Which of 14 crystals that contain germanium has a band gap of 1.656 eV, within 0.070 eV? The band gap is calculated for one candidate at a time with r2SCAN+D3(BJ) in GPAW. The table lists the formation energy of each candidate, taken from earlier calculations.

```
candidate             structure  formation energy (eV/atom)
Ge2Sn2TeSe4S3              P3m1                       -0.28
Al2Ge4O11                   P-1                       -2.17
GeS2                   P4_2/nmc                       -0.46
SiGeS4                   I4_1/a                       -0.62
Si5Ge4C3                   P3m1                        0.76
VGe2Sb                     P3m1                        0.31
GeC                   rock salt                        1.20
Ge3Se2S4                    P-1                       -0.31
RbGeI3         cubic perovskite                       -1.07
In2Ge4O11                   P-1                       -1.64
Ga4SiGeSe2                  I-4                       -0.32
GeBiTe3                     R-3                       -0.19
GeSn3Se4S4                   P1                       -0.41
TaGe2Sb                    P3m1                        0.36
```

The choice is guided by earlier results for crystals that contain germanium. In these, a higher formation energy mostly comes with a smaller band gap. First candidate: Ga4SiGeSe2, with a band gap of 1.247 eV. The value falls short. Moving to a lower formation energy, the next candidate is SiGeS4 (-0.62 eV/atom). It gives 1.446 eV. The last two points, joined by a straight line, reach the target near a formation energy of -0.94 eV/atom. RbGeI3 is the nearest candidate left (-1.07 eV/atom). It gives 0.467 eV. RbGeI3 did not behave as the rule of thumb expects. Its result went further from the target. So the formation energy alone does not decide. Since the result is too low, we go to a lower formation energy: Al2Ge4O11, at -2.17 eV/atom, gives 2.968 eV. A linear estimate from the last two results gives a formation energy of about -1.59 eV/atom. The closest remaining candidate is In2Ge4O11, at -1.64 eV/atom. The result is 1.609 eV. That is close enough to 1.656 eV. This crystal is the one looked for.